Mean nearest-neighbour distance of Ti2WMoCN (Imm2) versus biaxial strain in the (001) plane: search for a target value

The aim is to find the biaxial strain in the (001) plane at which the mean nearest-neighbour distance of Ti2WMoCN (Imm2) reaches 2.0363 Å, within 0.0005 Å. Calculations with PBE in Quantum ESPRESSO are used. Results can be obtained for 0, +0.5, +1 and +1.5 %, but not for intermediate or other settings.

At 0 %, the first run yields 2.0435 Å. With the value of the first run too high at the extreme setting, the search can proceed in one direction only. It continues with +0.5 %, giving 2.0398 Å. By linear estimate from the last two runs, the target lies at about +0.97 %. The run at +1 %, the nearest setting available, gives 2.0360 Å. The result is within tolerance, which ends the search after three runs.